# Formation energy across a set of crystals of four elements

The aim is to find, among 10 crystals of four elements, one with a formation energy of -2.13 eV/atom within 0.10 eV/atom. Candidates are calculated one after the other with PBEsol in VASP. For each candidate, the mean nearest-neighbour distance from earlier calculations is given in the table.

| candidate | structure | mean nearest-neighbour distance (Å) |
|---|---|---|
| Hg4SnTeS4 | R3m | 2.743 |
| Ba2TaGaN4 | P4mm | 2.143 |
| Fe9CoPdPt | Pm | 2.456 |
| SrLi2Nb2O7 | Cmcm | 2.001 |
| Ca3FeCu2O6 | P4/mmm | 2.045 |
| LiZr2BiS6 | Pmm2 | 2.442 |
| Sr2LaNbO6 | I4/m | 2.146 |
| MgHg4Te2Se3 | R3m | 2.683 |
| HfNbV2O8 | P2 | 1.949 |
| CaCu2SnSe4 | I-42m | 2.492 |

Since earlier results for crystals of four elements mostly pair a larger mean nearest-neighbour distance with a higher formation energy, the candidates are chosen accordingly. A first calculation for MgHg4Te2Se3 gives -0.34 eV/atom. This lies above the target. With its smaller mean nearest-neighbour distance of 2.146 Å, Sr2LaNbO6 is calculated next and gives -3.10 eV/atom. The value is too low, so we turn to LiZr2BiS6, whose mean nearest-neighbour distance is larger at 2.442 Å. Its result is -1.09 eV/atom. After three runs, the search was closed without finding the sought crystal. The results indicate that a match requires mean nearest-neighbour distance from 2.146 Å to 2.442 Å. None of the candidates not yet computed lies within these bounds. The best result was -3.10 eV/atom, obtained for Sr2LaNbO6.